# Screening point defects in crystals that contain oxygen for a required change in volume per atom

The task is to find which of 14 point defects in crystals that contain oxygen has a change in volume per atom of 1.649 %, within 0.400 %. The change in volume per atom is computed with PBEsol in Quantum ESPRESSO 7.5, one candidate at a time.

From earlier calculations, the distance to the site's neighbours of each candidate is already known:

```
candidate,crystal structure,defect,mean distance to neighbours (Å)
ScTaO4,I-4m2,"Cl-doped, cell of 30 atoms",2.50
Si3GeO8,Cmmm,"P-doped, cell of 24 atoms",2.13
BaO,rock salt,"N-doped, cell of 32 atoms",2.78
Bi2SeO2,I4/mmm,"N-doped, cell of 25 atoms",2.25
BaSrZr2O6,Imm2,16.7% Cl,2.61
ZrO2,P4_2/nmc,25% P,2.64
SrCrO4,P2_1/c,"Ba-doped, cell of 24 atoms",2.76
Ba2LiOsO6,Fm-3m,4.17% S,2.25
NaLiTa2O6,R3,"W-doped, cell of 40 atoms",1.94
VO,rock salt,"Mo-doped, cell of 32 atoms",2.14
SiGeO4,I4_1md,"Al-doped, cell of 36 atoms",1.88
AlRhO3,P6_3/mmc,16.7% N,2.01
MgZn2O3,P3m1,"Al-doped, cell of 36 atoms",1.81
ZrHfTi2O8,Pm,"Nb-doped, cell of 24 atoms",1.95
```

For point defects in crystals that contain oxygen, previous results indicate that the change in volume per atom mostly rises with the distance to the site's neighbours: a larger distance to the site's neighbours tends to mean a larger change in volume per atom. The choice of candidate follows this trend.

Run 1: Al-doped MgZn2O3, giving 0.089 %. To bring the value up toward the target, we try a larger distance to the site's neighbours. Al-doped SiGeO4, at 1.88 Å, gives -0.335 %. The result for Al-doped SiGeO4 moved away from the target, against the rule of thumb, so distance to the site's neighbours is not all that counts. The search continues. Since the value is too low, the next choice is Nb-doped ZrHfTi2O8, whose distance to the site's neighbours of 1.95 Å is larger. It yields 1.716 %. That result is within the tolerance, so this crystal is the one sought.